The target is a volume per atom of 32.9 Å³ for CdTe (zinc blende), within 0.1 Å³, and the setting to be found is the share of Cd replaced by Mn. All runs use r2SCAN in the unnamed plane-wave code. Calculations can be run only at the following settings: 0, 25, 50, 75 and 100 %.

At 0 %, the first calculation gives 35.2 Å³. The starting setting sat at the edge of what is available, and the value it produced is too high. That leaves only settings on one side. Running 50 % next gives 33.6 Å³. A straight line through the last two runs reaches the target at about 72 %. The nearest available setting is 75 %, which gives 33.0 Å³. The value falls within the tolerance of the target, which completes the search in three runs.

The following table gives each run in turn, in the same order as the calculations were done.

```
share replaced (%)  volume per atom (Å³)
0                                   35.2
50                                  33.6
75                                  33.0
```